Here the search is over 8 sheets that contain tin for an ionisation energy of 6.08 eV, allowing 0.06 eV. The calculations are done one at a time with LDA in Quantum ESPRESSO.

The mean nearest-neighbour distance values below come from earlier calculations, one for each candidate.

```json
[
  {"candidate": "SnSe2", "form": "parallel, Se over Sn", "mean nearest-neighbour distance (Å)": 2.69},
  {"candidate": "SnSeS", "form": "single layer", "mean nearest-neighbour distance (Å)": 2.60},
  {"candidate": "PtSnSe4", "form": "single layer", "mean nearest-neighbour distance (Å)": 2.52},
  {"candidate": "SnSe", "form": "single layer", "mean nearest-neighbour distance (Å)": 2.79},
  {"candidate": "SnS", "form": "single layer", "mean nearest-neighbour distance (Å)": 2.67},
  {"candidate": "Sn2Se3S", "form": "single layer", "mean nearest-neighbour distance (Å)": 2.63},
  {"candidate": "Zr2PtSnSe8", "form": "single layer", "mean nearest-neighbour distance (Å)": 2.56},
  {"candidate": "SnTe", "form": "single layer", "mean nearest-neighbour distance (Å)": 2.88}
]
```

Earlier results for sheets that contain tin suggest that a larger mean nearest-neighbour distance usually goes with a lower ionisation energy, and we use that to guide the choice.

The first candidate is SnSe, with an ionisation energy of 4.76 eV. This is too low. Going to a smaller mean nearest-neighbour distance leads to SnSeS, at 2.60 Å, which gives 6.28 eV. Fitting a straight line to the last two results suggests a mean nearest-neighbour distance of about 2.62 Å. Among the remaining candidates, Sn2Se3S (2.63 Å) is nearest, and it gives 6.22 eV. A straight line through the last two results puts the target at a mean nearest-neighbour distance of about 2.70 Å. Of the remaining candidates, SnSe2 is closest, at 2.69 Å, and it gives 6.08 eV. With this result the crystal counts as a match for 6.08 eV, and no further candidates need to be checked.